The question is which of 14 films with (11-20) faces has an electron affinity of 4.8 eV, within 0.1 eV. The electron affinity was calculated for one candidate at a time, with r2SCAN in VASP. Before these calculations, the structures were relaxed with a different method, PBE. The table below gives the band gap of the candidates, taken from earlier calculations.

| candidate | crystal structure | film | band gap (eV) |
|---|---|---|---|
| AlGa4As5(11-20) | R3m | 6.1 Å | 0.576 |
| SrSb2O6(11-20) | P-31m | 8.0 Å | 2.321 |
| Al2InSb3(11-20) | P3m1 | 9.0 Å | 1.062 |
| LiAlO2(11-20) | R-3m | 5.7 Å | 4.202 |
| NaLaSeO(11-20) | R3m | 8.0 Å | 2.863 |
| Al2InSb2As(11-20) | P3m1 | 4.4 Å | 1.767 |
| GeTe(11-20) | R3m | 16.9 Å | 0.799 |
| Pb2TeSe(11-20) | R-3m | 4.5 Å | 1.588 |
| In5As3P2(11-20) | R3m | 8.6 Å | 1.250 |
| Sc3Al2BN6(11-20) | – | 9 Å, B at the surface | 1.112 |
| Si3Sn(11-20) | R3m | 8.1 Å, H-capped | 1.388 |
| Al3GaPN3(11-20) | P3m1 | 8.3 Å | 0.963 |
| SnPb4Se5(11-20) | R-3m | 4.4 Å | 1.632 |
| Al2Ga2BiSb2As(11-20) | – | 9 Å, As at the surface | 0.888 |

Earlier results for films with (11-20) faces show that those with a larger band gap mostly have a smaller electron affinity, and this is used to guide the choice of candidates.

For the first candidate, LiAlO2(11-20), the electron affinity comes out as 2.1 eV. That is too low, so the next candidate should have a smaller band gap: In5As3P2(11-20), at 1.250 eV. It gave 4.0 eV. Too low, so AlGa4As5(11-20) was next, as its band gap of 0.576 eV is smaller. The result was 4.8 eV. This crystal is accordingly the one that was being looked for, and no further candidates need to be examined.